# Searching among crystals of space group Cmmm that contain nickel for a given maximum atomic spin moment

Among 9 crystals of space group Cmmm that contain nickel, which one has a maximum atomic spin moment equal to 2.63 μB, to within 0.08 μB? We answer this by calculating the maximum atomic spin moment of candidates in turn, using PBE in FLEUR MaX-R8.1. All geometries were taken from earlier relaxations with PBEsol. We begin with the density of states near the Fermi level of each candidate, known from previous calculations and set out below.

```
candidate  DOS within 0.2 eV of the Fermi level (states/eV per atom)
Fe2CoNi                                                        0.955
Fe5Co4Ni                                                       0.941
Fe7Ni                                                          1.113
Ni5Pd2Pt                                                       1.537
Co2NiPt3                                                       1.058
Ni3Pd                                                          1.583
Fe2NiPt                                                        0.612
Fe2Ni5Pt                                                       0.763
Fe4Co5Ni                                                       0.928
```

Among crystals of space group Cmmm that contain nickel, a higher density of states near the Fermi level has mostly gone with a smaller maximum atomic spin moment in earlier results, and this guides which candidate to try.

The first candidate is Fe2CoNi, whose maximum atomic spin moment comes out at 2.53 μB. The result is below the target. The next candidate should have a lower density of states near the Fermi level, and Fe4Co5Ni, at 0.928 states/eV per atom, gives 2.59 μB. With this result we have found the crystal sought, and the search ends.